Question: which of these 8 crystals of space group P-43m reaches a longitudinal speed of sound of 14.15 km/s, within 0.20 km/s? We answer it with r2SCAN in the unnamed code, one candidate per run.

We already know the volume per atom of every candidate from earlier calculations:

| candidate | volume per atom (Å³) |
|---|---|
| GaIn3As4 | 26.971 |
| B4PN3 | 7.334 |
| Ga4PN3 | 13.364 |
| In4PN3 | 17.838 |
| Ge5Sn3 | 27.264 |
| Li4Zn4As3P | 16.723 |
| Ti4Ni3PtGe4 | 15.512 |
| Al4PN3 | 12.599 |

For crystals of space group P-43m, earlier results show that a larger volume per atom mostly goes with a lower longitudinal speed of sound. We use this to pick the next candidate.

First we calculate Al4PN3. Its longitudinal speed of sound is 9.88 km/s. This falls short. We try B4PN3, with a smaller volume per atom of 7.334 Å³. It gives 14.13 km/s. So this crystal is the one we wanted. We stop.